# Search over biaxial strain in the (010) plane for a target minimum direct gap in BN (Fmm2)

The task is to find the biaxial strain in the (010) plane at which the minimum direct gap of BN (Fmm2) reaches 5.7 eV, within 0.1 eV, using G0W0@PBE calculations in VASP 6.6.1. All calculations start from structures previously relaxed with rev-vdW-DF2. The available settings were limited to 0, +1.5, +3 and +4.5 %.

With the setting at +1.5 %, the first result is 6.1 eV.

Since the value is above the target and a single run gives no direction, a second run follows at +4.5 %, giving 5.7 eV.

That run, at +4.5 %, reaches 5.7 eV and so meets the target. In total, two runs were needed.